Here is how I searched 9 sulfur vacancies for a defect formation energy of 1.698 eV, within 0.090 eV. The runs used rev-vdW-DF2 in VASP 6.6.1, one candidate at a time.

Below is what earlier calculations give for the maximum shift of a host atom of each candidate.

<table>
<tr><th>candidate</th><th>crystal structure</th><th>defect</th><th>max. shift of a host atom (Å)</th></tr>
<tr><td>TaWSe3S</td><td>P3m1</td><td>S vacancy, cell of 23 atoms</td><td>0.365</td></tr>
<tr><td>HfTiS4</td><td>P-3m1</td><td>S vacancy (next to 3 Hf), cell of 23 atoms</td><td>0.044</td></tr>
<tr><td>TiSnSeS3</td><td>P3m1</td><td>S vacancy (site 2 of 6), cell of 35 atoms</td><td>0.721</td></tr>
<tr><td>GeSb2S4</td><td>R3m</td><td>S vacancy (site 4 of 4), cell of 27 atoms</td><td>0.141</td></tr>
<tr><td>Ga2NiS4</td><td>C2/m</td><td>S vacancy (4-fold site), cell of 27 atoms</td><td>1.347</td></tr>
<tr><td>MoS2</td><td>P6_3/mmc</td><td>S vacancy, cell of 23 atoms</td><td>0.038</td></tr>
<tr><td>HfSnS4</td><td>P3m1</td><td>S vacancy (site 1 of 4), cell of 23 atoms</td><td>0.658</td></tr>
<tr><td>WMo3Se4S4</td><td>Pm</td><td>S vacancy (site 4 of 4), cell of 23 atoms</td><td>0.039</td></tr>
<tr><td>Zr2HfSe3S3</td><td>P3m1</td><td>S vacancy (site 1 of 3), cell of 35 atoms</td><td>0.079</td></tr>
</table>

The choice follows a trend seen for sulfur vacancies: where the maximum shift of a host atom is larger, the defect formation energy is mostly lower. The first run was for the S vacancy in Zr2HfSe3S3. It gave a defect formation energy of 4.377 eV. That is too high, so I picked a crystal with a larger maximum shift of a host atom: the S vacancy in Ga2NiS4, at 1.347 Å. It gave 1.594 eV. The value was too low, so the next candidate needed a smaller maximum shift of a host atom. The S vacancy in TiSnSeS3 has 0.721 Å. Its result was 1.526 eV. The S vacancy in TiSnSeS3 went the wrong way, despite the rule of thumb. Maximum shift of a host atom clearly isn't the whole story. The search continued. To raise the result, the search moves to a smaller maximum shift of a host atom: the S vacancy in HfSnS4, with 0.658 Å, gives 1.694 eV. This one fits, so I stopped here.